Out of 10 films that contain arsenic, which has a minimum direct gap of 0.29 eV, within 0.04 eV? I computed candidates one after another with PBEsol in Quantum ESPRESSO 7.5. Here are the candidates with their mean nearest-neighbour distance, taken from earlier calculations:

| candidate | crystal structure | film | mean nearest-neighbour distance (Å) |
|---|---|---|---|
| Al2SbAs(110) | – | 9 Å, As at the surface | 2.52 |
| Al2In2BAs5(010) | Cm | 6.0 Å | 2.34 |
| K4ZnAs2(11-20) | R-3m | 8.5 Å | 2.82 |
| Ga2AsN(11-20) | P3m1 | 7.1 Å | 2.03 |
| SrAs2O6(11-20) | P-31m | 9.8 Å | 1.88 |
| AlIn2As3(100) | I-4m2 | 8.4 Å | 2.54 |
| In3As2P(110) | – | 13 Å, P at the surface | 2.58 |
| B3AsP2(110) | – | 10 Å, As at the surface | 1.93 |
| AlGa3As3P(11-20) | R3m | 9.9 Å | 2.40 |
| Ga2In3SbAs4(100) | Imm2 | 8.5 Å | 2.54 |

Going by past results for films that contain arsenic, those with a larger mean nearest-neighbour distance mostly show a smaller minimum direct gap, and the candidate is chosen accordingly.

SrAs2O6(11-20) goes first and gives a minimum direct gap of 2.70 eV.

Since the value is too high, the next candidate is K4ZnAs2(11-20), whose mean nearest-neighbour distance is larger (2.82 Å). Result: 0.27 eV.

That is the one, so no further candidates need to be checked.